At which pressure does SiO2 (I4/mmm) reach a lattice parameter c of 5.2182 Å, within 0.0030 Å? We answer this with rigid-ion Morse calculations in LAMMPS. We can run at 0, 3, 6, 9 and 12 GPa only.

We start at 0 GPa and obtain 5.2593 Å. Next comes 3 GPa, chosen because pressure usually shortens the lattice parameters and the value so far is too high. This run gives 5.2371 Å. Next, a linear estimate: about 5.6 GPa. The nearest available setting is 6 GPa, and it gives 5.2203 Å. This lies within the tolerance of the target, so the search ends after three runs.